### Selecting among films with (111) faces by their ionisation energy

The question addressed here is which of 14 films with (111) faces reaches an ionisation energy of 4.48 eV, allowing a deviation of 0.20 eV. Candidates were calculated singly with PBE in VASP. For each candidate, the band gap has already been calculated. These values are collected below.

| candidate | crystal structure | film | band gap (eV) |
|---|---|---|---|
| K2PtCl6(111) | Fm-3m | 17.3 Å | 1.9 |
| SrH2(111) | fluorite | 10.2 Å | 1.7 |
| SrF2(111) | fluorite | 10.1 Å | 6.3 |
| Ge(111) | diamond | 10.0 Å, H-capped | 0.3 |
| Rb2TeCl6(111) | Fm-3m | 12.2 Å | 2.7 |
| Cu2O(111) | Pn-3m | 7.5 Å | 0.5 |
| Ag2O(111) | Pn-3m | 5.6 Å | 0.7 |
| C(111) | diamond | 16.5 Å, H-capped | 2.6 |
| Si3Cl(111) | – | 10 Å, H-capped, Cl at the surface | 1.0 |
| Mg2Sn(111) | antifluorite | 7.9 Å | 0.4 |
| Ca2BrF3(111) | – | 13 Å, Br at the surface | 4.3 |
| Li2S(111) | antifluorite | 16.5 Å | 3.6 |
| Mg2Ge(111) | antifluorite | 7.4 Å | 0.7 |
| Si3F(111) | – | 10 Å, H-capped, F at the surface | 0.9 |

For films with (111) faces, earlier results indicate that the ionisation energy is mostly higher where the band gap is larger. The choice of candidates follows this tendency.

Starting with Rb2TeCl6(111), the result is 6.23 eV. As the result exceeds the target, the search moves to a smaller band gap. The next candidate, Cu2O(111) (0.5 eV), yields 4.86 eV. To lower the result, a candidate with a smaller band gap is needed. Ge(111), at 0.3 eV, gives 4.51 eV. Ge(111) meets the target with 4.51 eV.